Among 12 films with (001) faces that contain selenium, we look for one that reaches an electron affinity of 3.56 eV, within 0.04 eV, calculating each candidate with PBE in VASP 6.6.1.

Earlier calculations provide the following values of the mean nearest-neighbour distance for the candidates.

| candidate | crystal structure | film | mean nearest-neighbour distance (Å) |
|---|---|---|---|
| Mg2TeSe(001) | – | 12 Å, Se at the surface | 2.7209 |
| Mg3Si3Se2O7(001) | – | 7 Å, Se at the surface | 1.8891 |
| Si5Se2O8(001) | – | 9 Å, Se at the surface | 1.6862 |
| PbSe(001) | rock salt | 12.4 Å | 2.8921 |
| Zr3Ti3Se4O8(001) | – | 8 Å, Se at the surface | 2.0743 |
| KNaSe(001) | Pnma | 8.8 Å | 2.9703 |
| CdSe2(001) | Pa-3 | 10.1 Å | 2.5280 |
| NaBiSe2(001) | Fd-3m | 9.1 Å | 2.8977 |
| CoSe2(001) | Pa-3 | 5.8 Å | 2.3755 |
| Ag2Se(001) | P2_12_12_1 | 7.7 Å | 2.5641 |
| Si2SeO3(001) | – | 7 Å, Se at the surface | 1.7013 |
| KSbSe2(001) | P2/c | 6.3 Å | 2.7556 |

Earlier results for films with (001) faces that contain selenium show that those with a larger mean nearest-neighbour distance mostly have a smaller electron affinity, and this guides the choice of the next candidate.

We begin with CoSe2(001) and obtain 4.56 eV.

The result lies above the target. We therefore turn to NaBiSe2(001), whose mean nearest-neighbour distance of 2.8977 Å is larger, and obtain 3.56 eV.

With this result, the search has found the crystal it needs.